Which of 9 crystals that contain lithium has a band gap of 3.001 eV, to within 0.100 eV, is determined by calculating one candidate after another with PBEsol in the unnamed plane-wave code. For each candidate, the formation energy has been obtained in earlier calculations. These values are collected in the table below.

```
candidate          formation energy (eV/atom)
Li2CuPS4 (I-4)                         -0.757
CsLiTaNbO6 (R3m)                       -2.499
NaLi5CdBr8 (Immm)                      -1.528
Li4TiNb3 (Im-3m)                        0.631
NaLiCu2Se2 (Immm)                      -0.469
LiAlSi (P4/nmm)                        -0.150
LiGeBO4 (I-4)                          -2.165
LiMg14Sn (Amm2)                        -0.048
Li3RuC4 (Immm)                          0.197
```

The choice of the next candidate was guided by earlier results for crystals that contain lithium, according to which the band gap mostly falls as the formation energy rises.

The first candidate is Li4TiNb3, for which a band gap of 0.000 eV is obtained. A crystal with a lower formation energy is required because the result lies below the target. NaLi5CdBr8, with a formation energy of -1.528 eV/atom, is calculated next and gives 3.213 eV. Since the value is too high, the search moves to a higher formation energy. For NaLiCu2Se2, with -0.469 eV/atom, 0.793 eV is obtained. This result is too low, so a crystal with a lower formation energy is taken next: Li2CuPS4, with a formation energy of -0.757 eV/atom. It gives 2.059 eV. A formation energy between -1.528 eV/atom and -0.757 eV/atom is indicated by the search rule together with the results obtained so far. Since no untried candidate has a formation energy within these bounds, no further calculations were carried out. The closest result, 3.213 eV, was obtained for NaLi5CdBr8.